### Nb3Si (Pm-3n): setting the volume per atom through the choice of strain along [001] under uniaxial stress

I searched for the strain along [001] under uniaxial stress that gives Nb3Si (Pm-3n) a volume per atom of 16.666 Å³, accepting a deviation of 0.010 Å³. All runs used r2SCAN with VASP. Please keep in mind that only 0, +0.8, +1.6 and +2.4 % can be computed. Intermediate settings are not accessible.

At 0 %, the calculation gives 16.534 Å³.

Because stretching a crystal usually gives it more volume, and the current value is too low, the appropriate next step is +0.8 %. The run there gives 16.579 Å³.

Drawing a straight line through the two most recent points puts the target near +2.35 %, so the next run is at +2.4 %, the closest setting available, and it yields 16.692 Å³.

The target lies between the results at +0.8 % and +2.4 %, so the next run was at +1.6 %, between the two. It gave 16.629 Å³.

This concludes the search without success. The results for +1.6 % and +2.4 % lie on either side of the target of 16.666 Å³, and no setting exists between them, but both miss the tolerance. Closest is +2.4 %, which gives 16.692 Å³. Linear interpolation puts the target at approximately +2.07 %.